Which of 8 crystals of space group C2/m that contain oxygen has a density of 5.9 g/cm³, within 0.1 g/cm³? We calculate the density one candidate at a time with PET-MAD-S 1.6+D3(BJ) in UPET. Each candidate's mean atomic mass, already known, appears in the table below.

| candidate | mean atomic mass (u) |
|---|---|
| Mg2CdO3 | 34.84 |
| Al2O3 | 20.39 |
| Si3GeO8 | 23.74 |
| In2Ge2O7 | 44.26 |
| Y2Si2O7 | 31.45 |
| In2O3 | 55.53 |
| SnO2 | 50.24 |
| Ga2O3 | 37.49 |

Among crystals of space group C2/m that contain oxygen, a higher mean atomic mass has mostly gone with a higher density in earlier results, which helped direct the search. We begin with Y2Si2O7, which gives 4.0 g/cm³. This is too low, so a crystal with a higher mean atomic mass comes next: SnO2, whose mean atomic mass is 50.24 u. It gives 6.0 g/cm³. That places it within the tolerance, and the search concludes after two runs.